# Mean nearest-neighbour distance of ZnCu2PbSe4 (I-4) as a function of pressure

Goal of this search: a mean nearest-neighbour distance of 2.4098 Å for ZnCu2PbSe4 (I-4), with a tolerance of 0.0030 Å. The setting varied is pressure. Calculations use PBEsol in VASP 6.6.1. Each run must use one of the listed settings. These are 0, 2, 4 and 6 GPa.

First try: 0 GPa. This gives 2.4329 Å. We know that pressure usually brings the atoms closer together. The current value is too high. This points to 2 GPa as the next setting. The result is 2.4087 Å. The result matches 2.4098 Å within the tolerance. We stop here.